The question is which of 14 crystals that contain boron has a Young's modulus of 175.01 GPa, within 20.00 GPa. The Young's modulus is calculated for one candidate at a time with PBEsol in Quantum ESPRESSO.

The following table lists the previously calculated formation energy of each candidate.

```
candidate  structure  formation energy (eV/atom)
VB2           P6/mmm                      -0.798
AlBP2            R3m                      -0.211
GaBPN           P3m1                      -0.489
TaAl2B6         R-3m                      -0.252
InBSbP          P3m1                       0.145
B4Sb3As        P-43m                       0.307
HfB        rock salt                      -0.425
Hf2TiB6         R-3m                      -1.074
In2BP3          Imm2                      -0.074
LiBC        P6_3/mmc                      -0.399
ZrHf2B6         R-3m                      -1.085
YB2C2         P4/mbm                      -0.503
SrB6           Pm-3m                      -0.447
InBN2          I-42d                      -0.410
```

Previous results on crystals that contain boron were used as a guide. For these, a higher formation energy has mostly been accompanied by a lower Young's modulus. In2BP3 was calculated first and gives 118.22 GPa. The value is too low. A candidate with a lower formation energy, AlBP2 at -0.211 eV/atom, was calculated next and yields 177.17 GPa. With the target of 175.01 GPa matched within tolerance, the search ends at this crystal after two runs.